Search over pressure for a set lattice parameter a in Co2NiRuSi8 (Cm)

For Co2NiRuSi8 (Cm), the question is which pressure gives a lattice parameter a of 12.561 Å, to within 0.010 Å. It is answered with PET-OMAD-S calculations in UPET. The available settings are limited to 0, 4, 8 and 12 GPa.

First run: 12.742 Å at 0 GPa. So far the value is too high. It is known that pressure usually shortens the lattice parameters. Accordingly, 8 GPa is tried next and gives 12.563 Å. That meets the target of 12.561 Å within the tolerance, and the search stops after two runs.